Choosing the pressure to tune the lattice parameter a of Ru (hcp)

Question: which pressure gives Ru (hcp) a lattice parameter a of 2.6935 Å, to within 0.0020 Å? Runs with tblite at the GFN1-xTB level settle it. The calculations are limited to 0, 2.5, 5, 7.5 and 10 GPa.

The first run, at 2.5 GPa, gives 2.7219 Å. Because pressure usually shortens the lattice parameters, a result that is too high points to 7.5 GPa. That run gives 2.7025 Å. A straight line through the last two runs reaches the target near 9.8 GPa. The nearest available setting, 10 GPa, gives 2.6938 Å. The result is within tolerance, which ends the search after three runs.